This example searches among 9 crystals that contain fluorine. The goal is a minimum direct gap of 2.28 eV, within 0.20 eV. Each run calculates one candidate with PBE in FLEUR MaX-R8.1. Structure relaxation was done earlier, with PBEsol.

Each candidate comes with a known mean atomic mass, shown in the table.

| candidate | structure | mean atomic mass (u) |
|---|---|---|
| NaAgF2 | R-3m | 42.21 |
| AgBiF4 | Cmmm | 65.47 |
| K2SiF6 | Fm-3m | 24.47 |
| BeCdF4 | Cmmm | 32.90 |
| LaOF | P4/nmm | 57.97 |
| K2InAgF6 | Fm-3m | 41.49 |
| KF | rock salt | 29.05 |
| SrCaF4 | R-3m | 33.95 |
| Rb2KBiF6 | Fm-3m | 53.30 |

To choose, we look at earlier results for crystals that contain fluorine. There, a smaller minimum direct gap mostly goes with a higher mean atomic mass. First we calculate Rb2KBiF6. This gives 4.84 eV. The value exceeds the target. Next is AgBiF4, with a higher mean atomic mass, namely 65.47 u. The calculation gives 1.62 eV. We are too low. A crystal with a lower mean atomic mass should help. LaOF has 57.97 u and gives 4.77 eV. The results so far and the search rule place the wanted mean atomic mass between 57.97 u and 65.47 u. None of the untried candidates has a mean atomic mass in that range. The closest result was that of AgBiF4, at 1.62 eV. The search ends here after three runs.